Tuning the volume per atom of GaInP2 (P3m1) by strain along [0001] under uniaxial stress

Calculations with PET-OMat-S+D3(BJ) in UPET 0.3.1 were used to determine at which strain along [0001] under uniaxial stress the volume per atom of GaInP2 (P3m1) came to 22.64 Å³, within 0.02 Å³. Runs could be performed only at -1.6, -0.8, 0, +0.8 and +1.6 %.

Starting at 0 %, the first result was 22.85 Å³.

Because stretching a crystal usually gives it more volume, and the value obtained so far was too high, the appropriate next setting was −1.6 %. It gave 22.65 Å³. This met the target within the tolerance, which concluded the search.